Finding the biaxial strain in the (001) plane that gives Sc2SiGeO7 (Cm) the wanted density

We look for the biaxial strain in the (001) plane that gives Sc2SiGeO7 (Cm) a density of 3.880 g/cm³, within 0.010 g/cm³, using MACE-MPA-0+D3(BJ) calculations in MACE 0.3.16. The settings that can be run are -3, -1.5, 0, +1.5 and +3 %, and nothing in between.

The search begins at 0 %, which gives 3.766 g/cm³. So far the result is too low, and it is known that stretching a crystal usually lowers its density. The search therefore continues with −3 % and obtains 3.882 g/cm³. With this, the result is within the tolerance and we stop after two runs.